### Control of the volume per atom of Hf3P2Se2S (Amm2) through the pressure

This section finds the pressure that gives Hf3P2Se2S (Amm2) a volume per atom of 19.2 Å³, within 0.1 Å³. All runs used PET-OMat-S as implemented in UPET 0.3.1. Only 0, 1.5, 3, 4.5 and 6 GPa are available as settings for the runs.

The first run, at 0 GPa, gives 20.5 Å³. The current result is too high. Because pressure lowers the volume per atom, the search moved to 3 GPa, which gave 19.9 Å³. A straight line through the last two runs reaches the target at about 6.5 GPa. The nearest available setting is 6 GPa, which gives 19.3 Å³. This is within the tolerance, and the search ends.